Candidates are calculated one after another until one has a mean nearest-neighbour distance of 3.45 Å, within 0.06 Å. The pool holds 13 crystals of three elements. The method is PET-OMAD-S in UPET. Already known for all candidates is the mean atomic mass. It appears in the table.

```
candidate  structure  mean atomic mass (u)
NaSbS3           R3c                  48.2
CoNiB2          C2/m                  34.8
Li2AgP      P6_3/mmc                  38.2
BiVO4       I4_1/amd                  54.0
HfTaC2          R-3m                  95.9
SrCaPb6       P4/mmm                 171.4
Rb3AgBr4       Pm-3m                  85.5
In6TeO12         R-3                  53.1
LaMgAg2      Heusler                  94.7
AlGa2Sb3      P6_3mc                  88.6
CsKS          P4/nmm                  68.0
Cu3AgO2         R-3m                  55.1
CsRbH2        P4/mmm                  55.1
```

Among crystals of three elements, a higher mean atomic mass mostly goes with a larger mean nearest-neighbour distance. This rule comes from earlier results. It is used to pick the next candidate.

The calculation for Cu3AgO2 comes first. Its mean nearest-neighbour distance is 1.89 Å. A result that is too low calls for a higher mean atomic mass. The candidate SrCaPb6 has 171.4 u. It yields 3.43 Å. This crystal is the one that was looked for.